# The volume per atom of Si3Ge (Fmm2) as a function of strain along [100] under uniaxial stress

At which strain along [100] under uniaxial stress does the volume per atom of Si3Ge (Fmm2) reach 22.786 Å³, within 0.020 Å³? I answer this question with calculations using RPBE in GPAW. Calculations are available only at the following settings: -1, 0, +1 and +2 %.

At 0 %, the starting point, the result is 22.939 Å³.

The search has so far produced a value that is too high. As stretching a crystal usually gives it more volume, the setting to try next is −1 %. Its result is 22.798 Å³.

With this result inside the tolerance, no further runs are needed. The search took two runs.